# Setting thickness of a film with (11-20) faces to obtain a target ionisation energy for MgBe2As2 (P-3m1)

At which thickness of a film with (11-20) faces would the ionisation energy of MgBe2As2 (P-3m1) come to 5.0 eV, within 0.1 eV? This was determined by r2SCAN calculations in VASP. Runs were possible only at the following settings: 3.8, 7.5, 11.3 and 15.1 Å.

Starting at 3.8 Å, the calculated value was 5.5 eV. A value that was too high came from the first run, which had used the setting at the end of the range. The search therefore continued with 11.3 Å on the only side left, and this run gave 4.8 eV. Since the target fell between the values at 3.8 Å and 11.3 Å, 7.5 Å was chosen next. It gave 5.0 eV. This met the target: at 7.5 Å the value was 5.0 eV, after three runs in total.

All runs were recorded in the following table in the sequence in which they were made.

```
thickness (Å)  ionisation energy (eV)
3.8                               5.5
11.3                              4.8
7.5                               5.0
```